Search over biaxial strain in the (0001) plane for a target volume per atom of Zr2Hf2N3 (R3m)

The volume per atom of Zr2Hf2N3 (R3m) was to be brought to 13.827 Å³, within 0.020 Å³, by choice of the biaxial strain in the (0001) plane. The runs used PBE in the unnamed code. The set of settings was fixed in advance at -0.8, 0, +0.8 and +1.6 %, so runs could be made at these values only.

The first run, at 0 %, gave 13.666 Å³. So far the value had been too low. It is known that stretching a crystal usually gives it more volume. On that basis +0.8 % was chosen next, and it gave 13.815 Å³. This was close enough to 13.827 Å³, and the search was closed after two runs.